# The minimum direct gap of Ba2HfTiO6 (Fm-3m) as a function of shear strain between [110] and [001]

To establish the shear strain between [110] and [001] that gives Ba2HfTiO6 (Fm-3m) a minimum direct gap of 2.434 eV, within 0.010 eV, a series of PBE calculations is run in CP2K. The crystal structures had been relaxed with PBEsol beforehand. Calculations are available only at 0, +1.5, +3 and +4.5 %.

Initially, a run is made at 0 %. It returns 2.503 eV.

A value that is too high at the very edge of the range leaves only one direction open. Accordingly, +1.5 % is tried next, with a result of 2.456 eV.

Since the previous step went the right way but fell short, the next setting lies further on, at +4.5 %. It gives 2.352 eV.

The results at +1.5 % and +4.5 % lie on either side of the target. A run at +3 %, which falls between them, gives 2.406 eV.

Between the neighbouring settings +1.5 % and +3 % the result passes through 2.434 eV, but neither setting gives a value within the tolerance. The closest result, 2.456 eV, belongs to +1.5 %. A linear estimate places the target at about +2.2 %.